A target ionisation energy of 6.155 eV for SnSe2 (single layer), within 0.020 eV, is approached by varying the biaxial strain in its plane, with each run computed using PBE in VASP. Runs could be performed at -1.2, 0, +1.2 and +2.4 % only.

An initial run at 0 % yields 6.048 eV. This falls short of the target, and with only one run available the direction of change is unknown. A run at +2.4 % gives 6.240 eV. A linear estimate from the last two runs places the target near +1.3 %, so the closest available setting, +1.2 %, is used next and yields 6.150 eV. This result is within the tolerance, so the search was concluded.